## Screening crystals of two elements for a specified maximum zone-centre phonon frequency without LO shift

This section searches 17 crystals of two elements for a maximum zone-centre phonon frequency without LO shift of 654.3 cm⁻¹, with a tolerance of 30.0 cm⁻¹. We compute the maximum zone-centre phonon frequency without LO shift of one candidate after another with revPBE+D3(BJ) in CP2K. The following table gives, for every candidate, the volume per atom known from earlier calculations.

| candidate | volume per atom (Å³) |
|---|---|
| ZnSe (wurtzite) | 22.43 |
| InAg3 (Cu3Au type) | 17.52 |
| In2O (Pn-3m) | 21.99 |
| ZnS (wurtzite) | 19.22 |
| As2Se3 (C2/m) | 22.04 |
| As2S3 (C2/m) | 19.36 |
| SnSe2 (CdI2 type) | 24.82 |
| BP (wurtzite) | 11.10 |
| In2S3 (R-3c) | 21.93 |
| BaB6 (Pm-3m) | 10.84 |
| AlSb (wurtzite) | 28.47 |
| BAs (wurtzite) | 13.25 |
| Cu2O (Pn-3m) | 12.88 |
| InAs (zinc blende) | 28.37 |
| LaCu2 (P6/mmm) | 19.66 |
| SiSe2 (rutile) | 20.40 |
| Ga2S3 (R-3c) | 17.82 |

The choice of the next candidate follows a trend seen in earlier results for crystals of two elements: a larger volume per atom mostly comes with a lower maximum zone-centre phonon frequency without LO shift.

A first calculation, for BaB6, returns 1162.3 cm⁻¹.

The value lies above the target. We therefore choose SiSe2, with a larger volume per atom of 20.40 Å³, and obtain 389.0 cm⁻¹.

A linear estimate from the last two results places the target near a volume per atom of 17.12 Å³. We take InAg3, the closest of those left at 17.52 Å³, and obtain 177.5 cm⁻¹.

Here InAg3 departs from the expected trend and moves away from the target, so more than the volume per atom matters. The search continues. We are below the target and move to BP, whose volume per atom of 11.10 Å³ is smaller. This gives 846.5 cm⁻¹.

The last two results, joined by a straight line, point to a volume per atom of about 12.94 Å³. Of the candidates left, Cu2O (12.88 Å³) comes closest, and its calculation returns 662.2 cm⁻¹.

Here the result agrees with the target of 654.3 cm⁻¹, which identifies this crystal as the one sought.